We want the volume per atom of NbGa3 (I4/mmm) to be 15.995 Å³, within 0.040 Å³, and vary the biaxial strain in the (001) plane to get there. The calculations use PBE in CP2K. Only the following settings can be run: -1.5, -0.75, 0, +0.75 and +1.5 %.

At 0 % the result is 16.178 Å³. The value so far is too high. Since stretching a crystal usually gives it more volume, the next setting should lie on the side that corrects this, so the next run uses -1.5 %. It gives 15.793 Å³. The linear estimate from the last two runs is about -0.71 %. The nearest setting that can be used is -0.75 %. It gives 15.986 Å³. This is within the tolerance, so the search stops here.